## GaSbTeSe2 (single layer): finding the share of Te replaced by S that gives the wanted mean nearest-neighbour distance

Here we look for a share of Te replaced by S that brings the mean nearest-neighbour distance of GaSbTeSe2 (single layer) to 2.7811 Å. The tolerance is 0.0070 Å. The runs use CHGNet 0.3.0 in the chgnet package. The calculations can be done at 0, 33.3, 66.7 and 100 %. No other settings are available.

The first try is at 66.7 %, and it gives 2.6663 Å. Too low. We do not yet know which way the setting should move. A second run at 100 % gives 2.6366 Å. Wrong direction. We go to the other side, to 33.3 %, and get 2.6931 Å. The last step helped but did not reach the target. We go further, to 0 %. It gives 2.7797 Å. That is within the tolerance, so the search stops here.